For 11 crystals that contain zinc, an effective hole mass of 0.674 mₑ is sought, within 0.050 mₑ. One candidate at a time is calculated, using mBJ in VASP 6.6.1. The crystal structures were relaxed beforehand with PBEsol. This is a different method. Earlier work provides minimum direct gap for each candidate, as listed in the following table.

| candidate | structure | minimum direct gap (eV) |
|---|---|---|
| Zn3TeSeS | P3m1 | 1.7 |
| MgZnAs2O7 | C2 | 4.6 |
| MgZn2CdS4 | P3m1 | 3.4 |
| Zn2CdSe2S | I-4m2 | 2.6 |
| ZnHgSe2 | P3m1 | 1.0 |
| ZnTe | R3m | 2.6 |
| MgZnHgS3 | P3m1 | 2.0 |
| ZnSnTeSe | P3m1 | 1.6 |
| Mg2ZnCdO4 | R-3m | 3.4 |
| Mg3ZnSe2S2 | P3m1 | 3.6 |
| ZnHgSiSe2S2 | P-4 | 2.3 |

For crystals that contain zinc, earlier results indicate that minimum direct gap and effective hole mass mostly rise together. The candidates are chosen with this in mind.

A first calculation is made for ZnSnTeSe. It gives 0.429 mₑ. The result is too low. A larger minimum direct gap is therefore sought. Zn3TeSeS is chosen (1.7 eV), and it gives 0.369 mₑ. The result for Zn3TeSeS moved away from the target. This goes against the rule of thumb. So the minimum direct gap is not all that counts. The search is continued. Being below the target, this result leads us to MgZnHgS3, which has a larger minimum direct gap of 2.0 eV. The calculation returns 0.670 mₑ. This is the crystal that was looked for, and the search ends.